We want the biaxial strain in the (0001) plane at which CoNi4Si10 (R-3m) has a strain normal to the plane of 1.9 %, within 0.2 %. The calculations for this are done with LDA in VASP 6.6.1. The available settings are -2.4, -1.2, +1.2 and +2.4 %, and runs can only be done at these values.

For a start, we try -1.2 %, which gives 0.8 %. Our result is too low, so we need to move the setting. We know that a crystal that is stretched in a plane usually gets thinner across it. That points us to -2.4 %, which gives 1.8 %. This result is within the tolerance, and we are done after two runs.